# Finding the biaxial strain in the (110) plane at which ScNbSi2O8 (I-4m2) has the desired mean nearest-neighbour distance

This search concerns ScNbSi2O8 (I-4m2): which biaxial strain in the (110) plane brings its mean nearest-neighbour distance to 1.716 Å, within 0.001 Å? Each run is a calculation with MACE-MPA-0 in MACE 0.3.16. Only the settings -3.6, -2.4, -1.2 and 0 % are available for runs.

At 0 %, the first calculation yields 1.720 Å. The value obtained is too high. Physically, stretching a crystal usually moves its atoms apart. The search accordingly proceeds to -1.2 %, with a result of 1.716 Å. This value meets the tolerance, and no further runs are needed.